### BAs (zinc blende): mean nearest-neighbour distance against thickness of a film with (110) faces

At which thickness of a film with (110) faces does the mean nearest-neighbour distance of BAs (zinc blende) reach 2.036 Å, within 0.001 Å? Calculations with PET-MAD-S 1.6 in UPET answer this. Runs are possible only at 5.1, 10.2, 15.3 and 20.4 Å.

We start at 5.1 Å. The result is 2.028 Å. The first run sat at the edge of the available settings. Its value came out too low. All remaining candidates lie on one side, and 10.2 Å is next. It yields 2.036 Å. This result meets the target. The search stops after two runs.